# Reaching a set mean nearest-neighbour distance in Al3GaAsP3 (R3m) by varying the strain along [0001] under uniaxial stress

Goal: find the strain along [0001] under uniaxial stress at which Al3GaAsP3 (R3m) has a mean nearest-neighbour distance of 2.404 Å (±0.001 Å). All runs used GFN1-xTB in tblite. Runs are only available at -1.2, 0, +1.2 and +2.4 %.

I started at 0 % and got 2.397 Å.

Stretching a crystal usually moves its atoms apart. With the current value too low, that points to +1.2 %, and the run there gives 2.404 Å.

This is within the tolerance, and the search is done.